Find which of 11 mercury-doped crystals has a maximum gap near the Fermi level within 0.06 eV of 0.98 eV. Each candidate is calculated in turn, using PBEsol in the unnamed code.

From earlier calculations, the distances to the site's neighbours of the candidates are as follows.

```
candidate,crystal structure,defect,mean distance to neighbours (Å)
AlAsN2O,Cc,"Hg-doped, cell of 30 atoms",2.19
AlGa3O6,R3,"Hg-doped, cell of 40 atoms",2.23
GaInTe2,–,"Hg-doped, sheet, cell of 36 atoms",2.80
GaInO3,P6_3/mmc,"Hg-doped, cell of 40 atoms",2.27
AlGaO3,R32,"Hg-doped, cell of 40 atoms",2.22
Al2In5P7,R3m,"Hg-doped, cell of 42 atoms",2.56
AlIn3P4,P-43m,"Hg-doped, cell of 32 atoms",2.52
LaGaO3,R-3c,"Hg-doped, cell of 30 atoms",2.19
InTe,–,"Hg-doped, sheet, cell of 36 atoms",2.80
GaInSe2,–,"Hg-doped, sheet, cell of 32 atoms",2.73
Al2GaInO6,Cm,"Hg-doped, cell of 40 atoms",2.12
```

Among mercury-doped crystals, a larger distance to the site's neighbours has mostly gone with a smaller maximum gap near the Fermi level in earlier results, and we use this to choose.

Starting with Hg-doped AlAsN2O, the calculated maximum gap near the Fermi level is 2.36 eV. Too high, so Hg-doped GaInSe2 is tried next, with its larger distance to the site's neighbours of 2.73 Å. Result: 1.54 eV. Since the value exceeds the target, we choose a larger distance to the site's neighbours: Hg-doped GaInTe2 (2.80 Å), which gives 1.01 eV. This crystal therefore meets the requirement, which ends the search.